Which of 8 crystals that contain selenium has a minimum direct gap of 3.591 eV, within 0.090 eV? The minimum direct gap is calculated for one candidate at a time with HISS in the unnamed plane-wave code. The structures used here are not relaxed with the same method. They were relaxed earlier with HSE06+D3.

For every candidate, the mean atomic mass is already known. It is listed in the table below.

| candidate | structure | mean atomic mass (u) |
|---|---|---|
| H4SeC7 | Pbca | 13.9 |
| SeCO | R3m | 35.7 |
| H4SeCN2 | Pmc2_1 | 15.4 |
| H27SeC17 | P-1 | 6.9 |
| GaSe | R3m | 74.3 |
| Se2C | P4_2/mnm | 56.7 |
| WSe2 | P6_3/mmc | 113.9 |
| Se2C | rutile | 56.7 |

For crystals that contain selenium, earlier results give a useful rule: when the mean atomic mass is higher, the minimum direct gap is mostly smaller. The choice below follows this rule.

1. We start with H4SeCN2, which gives 4.465 eV.
2. To lower the result, we choose a higher mean atomic mass. The candidate Se2C (P4_2/mnm) (56.7 u) gives 3.519 eV.

The result for Se2C (P4_2/mnm), 3.519 eV, meets the target. In total, two runs were made.